# Protocol: the strain along [010] under uniaxial stress needed for a target mean nearest-neighbour distance of GdPd (Cmcm)

I want to find the strain along [010] under uniaxial stress at which GdPd (Cmcm) has a mean nearest-neighbour distance of 2.8873 Å, within 0.0010 Å. For this, I run PBEsol calculations in VASP 6.6.1. I can run the calculations only at the following settings: -1.5, -1, -0.5 and 0 %.

I begin with a run at 0 % and obtain 2.8940 Å. So far the value is too high. It is known that stretching a crystal usually moves its atoms apart. I therefore choose -1 % as the next setting and obtain 2.8790 Å.

I estimate the target at about -0.45 % with a straight line through the previous two runs. Running at -0.5 %, the nearest setting, I obtain 2.8870 Å. The result lies within the tolerance. I end the search after three runs.